The question for Fe3SO6 (R3) is which pressure gives a lattice parameter a of 5.15 Å within 0.01 Å. Runs with r2SCAN in VASP 6.6.1 settle it. Runs are possible only at 0, 5, 10 and 15 GPa, so the answer is limited to these settings.

The search begins at 0 GPa, which gives 5.24 Å. The current result is too high, and pressure usually shortens the lattice parameters. The search accordingly continues with 5 GPa and obtains 5.15 Å. With this, the target is met and the search is complete.